## Finding the strain along [0001] under uniaxial stress at which MnGeO3 (R-3) reached a chosen minimum direct gap

For MnGeO3 (R-3), we looked for the strain along [0001] under uniaxial stress at which the minimum direct gap was 1.162 eV, give or take 0.007 eV. We ran LDA in VASP at one setting after another. As a first step, done beforehand, the crystal structures had been relaxed with r2SCAN. We restricted ourselves to -3.6, -2.4, -1.2 and 0 %, because no calculations could be carried out at any other setting.

At −2.4 %, the first calculation gave 1.070 eV. Too low. One run did not tell us the direction, so we made a second one at −3.6 % and got 1.018 eV. We drew a straight line through the last two results. It crossed the target at about −0.3 %, so we ran the nearest available setting, 0 %, and got 1.160 eV. The value lay within the tolerance, and the search was complete after three runs.

The table below lists all the runs described above, in the order in which they were made.

| strain (%) | minimum direct gap (eV) |
|---|---|
| −2.4 | 1.070 |
| −3.6 | 1.018 |
| 0 | 1.160 |